# Screening crystals of space group I-42d that contain phosphorus for a specified formation energy

Sought: one of 8 crystals of space group I-42d that contain phosphorus with a formation energy of -0.266 eV/atom, within 0.020 eV/atom. Candidates are calculated one at a time with PBE in GPAW. Each candidate is listed with its known mean atomic mass:

```
candidate,mean atomic mass (u)
MgSnP2,51.24
AgPN2,41.71
CuPbP2,83.17
CuSiP2,38.39
MgSiP2,28.58
LiPN2,16.48
CuSnP2,61.05
CuGeP2,49.53
```

The choice is guided by earlier results for crystals of space group I-42d that contain phosphorus: a higher mean atomic mass usually comes with a higher formation energy. CuPbP2 is calculated first and gives 0.126 eV/atom. The value lies above the target, so MgSnP2 is chosen for its lower mean atomic mass, 51.24 u. It yields -0.344 eV/atom. Following a linear estimate, the target should lie at a mean atomic mass of about 56.54 u. No remaining crystal is closer to this than CuSnP2, at 61.05 u. Its result is -0.031 eV/atom. The search found no match. By the results and the search rule, the wanted crystal should have a mean atomic mass from 51.24 u to 61.05 u, and no untried candidate lies in that range. The closest result was -0.344 eV/atom, for MgSnP2.